Our goal is a Young's modulus of 37 GPa, within 3 GPa, and the candidates are 11 crystals of space group Pm. Each is calculated separately with PET-OMat-S+D3(BJ) using UPET. The mean nearest-neighbour distance of every candidate is already known from earlier calculations, as the following table shows.

```
candidate       mean nearest-neighbour distance (Å)
Si3Ge2SnN8                                    1.777
Al2AsP                                        2.389
In4SbAsP2                                     2.601
ZrSnSe2S2                                     2.598
ZnCd3Se3S                                     2.500
Nb3Al3N8                                      1.903
Bi4Sb3AsTe6Se6                                2.932
Mg3HgSeS3                                     2.469
Bi4Sb4Te5SeS6                                 2.831
GaIn3Se2S2                                    2.507
CsSrI2Cl                                      3.148
```

In earlier results for crystals of space group Pm, a larger mean nearest-neighbour distance has mostly been accompanied by a lower Young's modulus. We use this trend to decide which of the candidates to examine.

We start with GaIn3Se2S2, for which the calculation gives 41 GPa. That result is too high, so a crystal with a larger mean nearest-neighbour distance comes next: ZrSnSe2S2, whose mean nearest-neighbour distance is 2.598 Å. It gives 50 GPa. With ZrSnSe2S2, the value moved away from the target rather than toward it. This shows that the mean nearest-neighbour distance is not the only factor, and the search goes on. Being above the target, the result points toward a larger mean nearest-neighbour distance, so we calculate In4SbAsP2 (2.601 Å) and find 65 GPa. The calculation for In4SbAsP2 goes against the rule of thumb, since the result moved away from the target. Other factors besides the mean nearest-neighbour distance matter, but we continue the search. Since the value lies above the target, we turn to a crystal with a larger mean nearest-neighbour distance, namely Bi4Sb4Te5SeS6 with 2.831 Å, and obtain 35 GPa. This is within the tolerance around the target of 37 GPa, so the crystal sought has been found.